The maximum atomic spin moment across elemental crystals: a search for a set value

Among 8 elemental crystals, one with a maximum atomic spin moment of 2.750 μB to within 0.050 μB is sought. Candidates are calculated one after another, using r2SCAN in the unnamed plane-wave code. Values of density of states near the Fermi level for the candidates, as obtained in earlier calculations, are collected below.

```json
[
  {"candidate": "Ir", "structure": "bcc", "DOS within 0.2 eV of the Fermi level (states/eV per atom)": 1.072},
  {"candidate": "Ni", "structure": "R-3m", "DOS within 0.2 eV of the Fermi level (states/eV per atom)": 1.066},
  {"candidate": "Rh", "structure": "Fd-3m", "DOS within 0.2 eV of the Fermi level (states/eV per atom)": 1.425},
  {"candidate": "Co", "structure": "Fd-3m", "DOS within 0.2 eV of the Fermi level (states/eV per atom)": 0.782},
  {"candidate": "Fe", "structure": "bcc", "DOS within 0.2 eV of the Fermi level (states/eV per atom)": 0.737},
  {"candidate": "Co", "structure": "fcc", "DOS within 0.2 eV of the Fermi level (states/eV per atom)": 0.643},
  {"candidate": "Co", "structure": "bcc", "DOS within 0.2 eV of the Fermi level (states/eV per atom)": 0.941},
  {"candidate": "Ni", "structure": "Fd-3m", "DOS within 0.2 eV of the Fermi level (states/eV per atom)": 1.174}
]
```

Earlier results show that for elemental crystals the maximum atomic spin moment is mostly smaller when the density of states near the Fermi level is higher. The choice of candidates follows this trend. For the first candidate, Ni (R-3m), the maximum atomic spin moment comes out as 0.799 μB. As the result lies below the target, Fe is chosen next for its lower density of states near the Fermi level of 0.737 states/eV per atom. It yields 2.777 μB. This meets the target within the tolerance, and the crystal sought is thus identified.